**A target band gap among crystals that contain cadmium**

Search among 10 crystals that contain cadmium for a band gap of 2.158 eV, within 0.080 eV. Each candidate is calculated separately with PBE, using VASP. The candidates, with their known mean atomic mass:

```
candidate          mean atomic mass (u)
Zn3Cd4S7 (Imm2)                      62
Mg3CdS4 (P-43m)                      39
LaCdNiSi (Cmmm)                      85
MgCd3S4 (P-43m)                      61
CdHgAsCl (P3m1)                     106
Cd3BiAs (Cmme)                      124
MnCdTe2 (P3m1)                      106
ZnCd2Te2Se (Imm2)                   104
ScAlCdO4 (R3m)                       35
Cd5Te4S (Cm)                        110
```

Earlier results for crystals that contain cadmium show that those with a higher mean atomic mass mostly have a smaller band gap. This guides the choice of the next candidate. The first candidate is CdHgAsCl. Its band gap comes out at 0.000 eV. Since the value is below the target, we move to a lower mean atomic mass and take ScAlCdO4, whose mean atomic mass is 35 u. The result is 2.104 eV. This crystal meets the target 2.158 eV within the tolerance, so it is the one sought. The search ends after two runs.